Which of the crystals of space group P31m has the wanted refractive index?

I searched 14 crystals of space group P31m for one with a refractive index of 2.80, allowing 0.03 either way. The refractive index of each candidate came from a separate PBEsol calculation in the unnamed plane-wave code.

Here is the minimum direct gap of each candidate, taken from earlier calculations:

| candidate | minimum direct gap (eV) |
|---|---|
| Be5CdTe6 | 2.315 |
| Al5GaN6 | 3.696 |
| Sc3AlIn2N6 | 1.924 |
| Ga6PN5 | 1.302 |
| Al6AsN5 | 2.768 |
| Al5InN6 | 3.009 |
| Sc6AsN5 | 1.747 |
| Mg5CdTe6 | 2.063 |
| AlIn2B3N6 | 1.973 |
| B6PN5 | 3.405 |
| Al5InAs6 | 1.467 |
| Cs4Au6S5 | 2.229 |
| Al6PN5 | 3.138 |
| Mg3Zn2CdSe3S3 | 1.736 |

A helpful pattern from earlier work on crystals of space group P31m is that those with a larger minimum direct gap mostly have a lower refractive index. We can use that to decide which candidate to try.

The first candidate is Al6AsN5, and its refractive index comes out at 2.42. This is less than the target, which points toward a smaller minimum direct gap. Sc6AsN5, with 1.747 eV, gives 2.82. This crystal is the answer, since its result is within the tolerance of the target.